Task: find the pressure at which the density of GeSb2S4 (I-4m2) reaches 4.64 g/cm³ within 0.01 g/cm³, using PBE calculations in VASP. The search is restricted to the settings 0, 0.5, 1, 1.5 and 2 GPa.

At 0 GPa: 4.49 g/cm³.

Value too low. Since pressure raises the density, next: 1 GPa, giving 4.56 g/cm³.

A straight line through the last two runs reaches the target near 2.14 GPa. The nearest available setting, 2 GPa, gives 4.64 g/cm³.

This is within the tolerance of the target, so the search ends.